For InCuTe2 (I-42d), we vary the pressure and calculate the lattice parameter c with LDA in GPAW until it meets 12.022 Å, within 0.020 Å. We can run calculations only at 0, 1.5, 3 and 6 GPa.

At 0 GPa, the first calculation yields 12.216 Å. The value so far is too high. Since pressure usually shortens the lattice parameters, the search moves to 3 GPa, which gives 12.017 Å. That is within the tolerance, which ends the search after two runs. Between the runs, exactly 12.022 Å corresponds to about 2.92 GPa by interpolation.